Finding the pressure that gives MgS (rock salt) a chosen band gap

For MgS (rock salt), we search for the pressure that brings the band gap to 2.76 eV, accepting any result within 0.01 eV. All runs use LDA in Elk 10.4.9. Before these calculations, all structures were relaxed with a different method, PBE. Runs are available at 0, 2.5, 5 and 10 GPa and at no other settings.

The first run, at 0 GPa, gives 2.54 eV. With the starting setting at the edge of what is available and its result below the target, the search can only proceed in one direction. It moves to 5 GPa, where the calculation returns 2.66 eV.

Fitting a straight line through the last two runs, we expect the target near 9.2 GPa. The closest setting available is 10 GPa, and there the result is 2.76 eV. That is within the tolerance, and the search stops here, after three runs in total.